### Search for a minimum direct gap target among crystals of space group R3m

This section searches 11 crystals of space group R3m for a minimum direct gap of 2.5 eV within 0.2 eV, calculating one candidate after another with HSE06@PBE in GPAW 26.7.0. Structures: relaxed with PBEsol prior to these calculations.

Values of mean atomic mass, already known for all candidates, are as follows.

| candidate | mean atomic mass (u) |
|---|---|
| K2TaNbO6 | 44.80 |
| CdSnSeS | 85.54 |
| RbLaAsCl | 83.69 |
| Al2O3 | 20.39 |
| ZnSnSeS | 73.78 |
| In2O3 | 55.53 |
| Zn3CdSe3S | 72.19 |
| LiNbO3 | 29.57 |
| Ba2ClF3 | 61.18 |
| Ga2O3 | 37.49 |
| RbO3F | 30.49 |

In earlier results for crystals of space group R3m, the minimum direct gap mostly falls as the mean atomic mass rises: a higher mean atomic mass goes with a smaller minimum direct gap. The candidates are chosen accordingly. Calculation begins with LiNbO3, which gives 5.6 eV. The value is above the target, which calls for a higher mean atomic mass. Ba2ClF3, at 61.18 u, gives 7.4 eV. The result for Ba2ClF3 moved away from the target, contrary to the rule of thumb, so the mean atomic mass does not determine the outcome alone. The search continues. Since the value lies above the target, CdSnSeS is chosen for its higher mean atomic mass of 85.54 u. It yields 1.7 eV. From a straight line through the two latest results, the mean atomic mass sought is about 82.12 u, so RbLaAsCl, whose mean atomic mass of 83.69 u is nearest among those remaining, is calculated next. It gives 2.6 eV. This is the crystal sought. The search is complete after four runs.